For CsLaCl4 (R-3m), the pressure is sought at which the minimum direct gap comes to 4.149 eV, with a tolerance of 0.020 eV. Each run is a PBE calculation in GPAW. Calculations are available only at 0, 1.5, 3, 4.5 and 6 GPa.

The initial run is made at 0 GPa and gives 4.022 eV. A value that is too low at the extreme setting of the range leaves only one direction open. The search continued with 3 GPa and obtained 4.242 eV.

From a linear estimate through the last two points, the target lies at about 1.7 GPa. The next run therefore uses 1.5 GPa and gives 4.146 eV. The result is close enough to 4.149 eV to lie within the tolerance, so the search stops here.